This section describes a search among 11 crystals of space group P4mm for a mean nearest-neighbour distance of 2.2183 Å (tolerance 0.0200 Å). Candidates were calculated sequentially with MACE-MPA-0+D3(BJ) in MACE 0.3.16.

The candidates and their known mean atomic mass are as follows.

\begin{tabular}{lr}
\hline
candidate & mean atomic mass (u) \\
\hline
Ca2TaGaN4 & 48 \\
KYTaInO6 & 52 \\
Ag2ICl & 95 \\
Ba2TaGaN4 & 73 \\
MgSn3O4 & 56 \\
LiTaAlBiO6 & 52 \\
Ba3ZrTi2O9 & 50 \\
MgGeO3 & 29 \\
Ba2ZrTiO6 & 51 \\
Sr2TaGaN4 & 60 \\
Sb2IBrO2 & 80 \\
\hline
\end{tabular}

The choice of the next candidate draws on earlier results for crystals of space group P4mm, in which a higher mean atomic mass was mostly accompanied by a larger mean nearest-neighbour distance.

The calculation for Ag2ICl, the first candidate, gives 2.7142 Å.

Since the result is too high, a candidate with a lower mean atomic mass was selected, namely Sr2TaGaN4 (60 u), which gives 2.1007 Å.

The last two results, connected by a straight line, point to a mean atomic mass of around 67 u. Of those remaining, Ba2TaGaN4 lies nearest at 73 u and yields 2.1527 Å.

Since the result is too low, a candidate with a higher mean atomic mass was selected, namely Sb2IBrO2 (80 u), which gives 2.5810 Å.

Although the rule guiding the search, combined with the results of four runs, indicates that the desired crystal should have a mean atomic mass of between 73 u and 80 u, none of the candidates still to be tried lies in that range, and the search therefore ends here. The value closest to the target of 2.2183 Å was 2.1527 Å, for Ba2TaGaN4.